The target is a Young's modulus of 338 GPa, with a tolerance of 10 GPa, and the candidates are 14 crystals that contain carbon. Their Young's modulus is calculated individually with MACE-MPA-0 in MACE 0.3.16. Values of the formation energy are available for every candidate from prior calculations. They are given in the table.

```
candidate    structure  formation energy (eV/atom)
TaV3C4           Pm-3m                     −0.4728
ZrHfCN          P2_1/m                     −1.4292
Ta3VC2        P6_3/mmc                     −0.4311
Ta2V2CN3          C2/m                     −0.8665
Ta4Nb2C2N           P1                     −0.6574
Si3Ge2PbC6        P31m                      0.3179
Ta2V3CN4          P3m1                     −0.7782
Mn6AlGaC2        Fm-3m                     −0.2236
Cr3Ga2Fe3C2      P-4m2                     −0.0577
ZrNb5C6           C2/m                     −0.6162
ZrNb3C2N2           Pm                     −0.6357
Si5C              C2/m                      0.2205
Ti2Mo2CN            Pm                     −0.6961
GeSnPb4C4         Imm2                      1.0876
```

The selection relies on a trend found earlier for crystals that contain carbon: a higher formation energy mostly accompanies a lower Young's modulus. The search begins with Ti2Mo2CN. Its Young's modulus is 227 GPa. This is too low, so a crystal with a lower formation energy is taken next: ZrHfCN, with a formation energy of −1.4292 eV/atom. It gives 431 GPa. By a linear estimate, the target corresponds to a formation energy of about −1.0950 eV/atom. The candidate nearest to this, Ta2V2CN3 at −0.8665 eV/atom, yields 343 GPa. This is the crystal that was looked for, and the search stops here.